Which of 17 crystals that contain lead comes to a volume per atom of 13.5 Å³, within 0.8 Å³, was determined through successive r2SCAN calculations in VASP, one candidate per run. The mean atomic mass of each candidate is already known and is listed in the following table.

```
candidate,mean atomic mass (u)
Cd3PbSe4 (R3m),108
Si5Sn2Pb (P-42m),73
ZnPb2Te3 (P-3m1),144
AgPb (CsCl type),158
ZrTi2Pb3O9 (Cm),64
BaSn2PbO6 (Amm2),68
SnPb2Te2Se (Cm),145
LaTiFePbO6 (F-43m),55
BaSrPb2O6 (P4mm),74
Pb2TeS (P4/mmm),144
SiGePbO6 (P2),45
SnPbTe2 (P4/mmm),145
SnPbSO2 (P4/mmm),78
ZnCdPb10Te12 (C2/m),158
CdSn2Pb3Te6 (Cmmm),145
TlPb2 (P6/mmm),206
RbPbI2Br (Pmmm),125
```

The choice was guided by earlier results for crystals that contain lead, in which a higher mean atomic mass usually accompanied a larger volume per atom.

The first candidate is BaSrPb2O6, whose volume per atom comes out as 15.6 Å³.

As the value is above the target, ZrTi2Pb3O9 is chosen next for its lower mean atomic mass of 64 u, and it gives 13.4 Å³.

This crystal is therefore the one that was sought, and the search ended there.